Among 12 crystals of space group I4mm, the search looks for a formation energy of -0.538 eV/atom, within 0.080 eV/atom. Each candidate is calculated in turn with SevenNet-l3i5 in SevenNet 0.13.0.

Candidates and their mean nearest-neighbour distance, known from earlier calculations:

\begin{tabular}{lr}
\hline
candidate & mean nearest-neighbour distance (Å) \\
\hline
TaNb3Ge4Sn2Sb2 & 2.759 \\
Mg4SnTe2S3 & 2.614 \\
ZrNbPb2O6 & 2.145 \\
GaIn4As4N & 2.526 \\
CsLaIrO4 & 2.192 \\
ZrSnPb2O6 & 2.171 \\
RbLaIrO4 & 2.165 \\
CrWN2 & 2.010 \\
Mn2Ag3Pd3 & 2.755 \\
KLaIrO4 & 2.139 \\
Sr3ZrRuO7 & 2.167 \\
Al3FeCo2Ni2 & 2.464 \\
\hline
\end{tabular}

Guide for crystals of space group I4mm, from earlier results: a larger mean nearest-neighbour distance mostly comes with a higher formation energy.

First: CsLaIrO4, with a formation energy of -1.689 eV/atom.

Too low, so next is GaIn4As4N, with its larger mean nearest-neighbour distance (2.526 Å). It comes out at 0.091 eV/atom.

A linear estimate gives a mean nearest-neighbour distance of about 2.408 Å. The closest remaining candidate is Al3FeCo2Ni2, at 2.464 Å, with -0.494 eV/atom.

This crystal is the one looked for, found after three runs.